The task is to pick, from 11 crystals that contain sodium, a crystal with a minimum direct gap of 4.6 eV within 0.1 eV. We calculate the minimum direct gap with AM05 in Elk, one candidate at a time. These calculations start from structures previously relaxed with PBEsol.

Below we list the mean atomic mass of all candidates, which is already known.

```
candidate         structure  mean atomic mass (u)
NaIF2                  R-3m                 46.97
NaBrF2                 R-3m                 35.22
NaAgBrF                 R3m                 57.44
NaNbO3     cubic perovskite                 32.78
NaAgIBr                 R3m                 84.42
NaF               rock salt                 20.99
NaAlGe         half-Heusler                 40.87
NaAgBrCl                R3m                 61.55
NaTaO3     cubic perovskite                 50.39
NaH               rock salt                 12.00
K2Na2I2O             I4/mmm                 56.28
```

In earlier results for crystals that contain sodium, the mean atomic mass and the minimum direct gap mostly move in opposite directions, those with a higher mean atomic mass having a smaller minimum direct gap. We follow this trend in choosing.

Starting with NaAlGe, we obtain 0.3 eV. Since the result is too low, we move to NaH, whose mean atomic mass of 12.00 u is lower. Its result is 4.6 eV. This crystal is the one we were looking for, found after two runs.